**Target mean nearest-neighbour distance of BaSi2 (CdI2 type) and the shear strain between [11-20] and [0001] that yields it**

For BaSi2 (CdI2 type), we vary the shear strain between [11-20] and [0001] until the mean nearest-neighbour distance matches 2.6823 Å within 0.0020 Å. All runs use PBE+D3 in CP2K 2026.2. The available settings are limited to 0, +1.5, +3 and +4.5 %.

We start at 0 % and obtain 2.7161 Å. Since the first run starts from the edge of the range and gives too high a value, the search can only move one way. The run with +1.5 % follows and gives 2.7049 Å. The last two runs define a straight line that meets the target at about +4.5 %. We therefore calculate at +4.5 %, the nearest option, which gives 2.6829 Å. The result meets the target of 2.6823 Å within the tolerance, so the search stops after three runs.